## Finding the shear strain ε_xz that gives Ga2O3 (corundum) its desired shortest interatomic distance

At which shear strain ε_xz does the shortest interatomic distance of Ga2O3 (corundum) reach 1.923 Å, within 0.001 Å? Calculations with PBEsol in the unnamed plane-wave code are used to answer this question. Calculations are available only at the following settings: 0, +0.4, +0.8, +1.2, +1.6 and +2 %.

An initial run is made at 0 %, and it gives 1.931 Å. Since the first run already used an extreme setting and its result came out too high, there was no choice about the direction of the next step. That step was +0.4 %, with a result of 1.928 Å. A straight line through the last two runs reaches the target at about +1.07 %. The nearest available setting is +1.2 %, which gives 1.921 Å. The two latest results, joined by a straight line, suggest about +0.97 %. At +0.8 %, the closest available value, the calculation gives 1.924 Å. That is close enough to the target of 1.923 Å, so the search stops after four runs.

The following table summarises each of these runs in turn, from the first to the last.

```
strain (%)  shortest distance (Å)
0                           1.931
0.4                         1.928
1.2                         1.921
0.8                         1.924
```